**Screening crystals that contain potassium by band gap**

We want a crystal with a band gap of 3.710 eV, to within 0.100 eV, from a list of 12 crystals that contain potassium. The calculations, with PW91 in SIESTA, go one candidate at a time. The atomic positions and cell shapes come from an earlier relaxation with PBE, a different method from the one used for the values themselves. To guide the choice, the table below gives the mean atomic mass of each candidate, which is known in advance.

| candidate | mean atomic mass (u) |
|---|---|
| KCrSe2 (R-3m) | 62 |
| CsKTe3 (Cmc2_1) | 111 |
| K2TaNbO6 (P-31c) | 45 |
| Rb2KCrF6 (Fm-3m) | 38 |
| K2NaMoF6 (Fm-3m) | 31 |
| K2BaSi4 (Ima2) | 47 |
| KAlF4 (I-4m2) | 24 |
| K2NaWF6 (Fm-3m) | 40 |
| K3Au3Sb2 (R-3m) | 119 |
| KLaSn2O6 (Amm2) | 51 |
| K3SbTe4 (R3c) | 94 |
| K2NaCrF6 (Fm-3m) | 27 |

Earlier results for crystals that contain potassium show that those with a higher mean atomic mass mostly have a smaller band gap. This trend guides the choice among the candidates.

The first candidate is K3Au3Sb2, whose band gap comes out at 1.161 eV. The result is below the target. Turning to a crystal with a lower mean atomic mass, we pick KCrSe2 (62 u) and get 0.914 eV. Against expectation, the result for KCrSe2 is further from the target than before. The mean atomic mass is only part of the story, and the search proceeds. Since the value falls short, the search moves to KAlF4, whose mean atomic mass of 24 u is lower. It gives 6.398 eV. A linear estimate from the two latest results suggests a mean atomic mass of roughly 43 u. Among those not yet tried, K2TaNbO6 is nearest, with 45 u. Its result is 3.702 eV. This result is within the tolerance, and so this crystal is the answer to the search.